The goal is the strain along [100] under uniaxial stress that brings the volume per atom of Mg3ZnO4 (Imm2) to 11.316 Å³, with a tolerance of 0.003 Å³. The runs use PBEsol in SIESTA. Our setup supports runs at -2, -1, 0, +1 and +2 % only.

At 0 %, the first calculation yields 11.288 Å³. The current result is too low, and stretching a crystal usually gives it more volume. The next run therefore uses +2 % and yields 11.325 Å³. The target lies between the results at 0 % and +2 %, so the next run uses +1 %, between the two. It gives 11.309 Å³. Both neighbouring settings, +1 % and +2 %, miss the tolerance, although their results lie on either side of the target of 11.316 Å³. Of the two, +1 % is closer, with 11.309 Å³. A linear estimate puts the target at about +1.4 %.